Screening crystals that contain lead for a target minimum direct gap

Search among 12 crystals that contain lead for a minimum direct gap of 1.962 eV, tolerance 0.080 eV. Method: rev-vdW-DF2 in VASP 6.6.1, one candidate per run. The table lists the mean nearest-neighbour distance for each candidate, from earlier calculations.

| candidate | mean nearest-neighbour distance (Å) |
|---|---|
| SnPbI4 (P2/m) | 3.21 |
| SnPb2TeSe2 (P3m1) | 3.08 |
| GePbO2 (Cmc2_1) | 2.00 |
| CdPbO2 (C2/m) | 2.25 |
| SnPbO3 (P4mm) | 2.15 |
| GePbO2 (Pnma) | 2.00 |
| Sn2Pb2Se3S (Pm) | 2.84 |
| PbO (Pbcm) | 2.26 |
| PbO (wurtzite) | 2.36 |
| SnPbF4 (C222_1) | 2.24 |
| HgPbSeS (P6_3mc) | 2.70 |
| Pb4As2Te2S5 (R-3m) | 2.89 |

In earlier results for crystals that contain lead, mean nearest-neighbour distance and minimum direct gap mostly move in opposite directions. A larger mean nearest-neighbour distance points to a smaller minimum direct gap. The next candidate is picked on that basis.

Start: SnPb2TeSe2, with a minimum direct gap of 0.221 eV.

Below target. Next candidate: PbO (Pbcm), whose mean nearest-neighbour distance is smaller at 2.26 Å. Result: 2.211 eV.

The last two results, on a straight line, point to a mean nearest-neighbour distance of about 2.36 Å. PbO (wurtzite) (2.36 Å) is nearest and gives 2.042 eV.

This crystal fits the target 1.962 eV. The search ends here, after three runs.